**Setting the density of Sr2HfTiO6 (Pmm2) by adjusting the biaxial strain in the (001) plane**

Target: a density of 6.555 g/cm³ for Sr2HfTiO6 (Pmm2), within 0.020 g/cm³. The biaxial strain in the (001) plane is varied in PBEsol runs with VASP. We can run at -3, -1.5, 0, +1.5 and +3 % only.

A first run at 0 % yields 6.400 g/cm³.

Because stretching a crystal usually lowers its density, a value that is too low points to -3 % as the next setting. It gives 6.542 g/cm³. The result is within tolerance, which ends the search after two runs.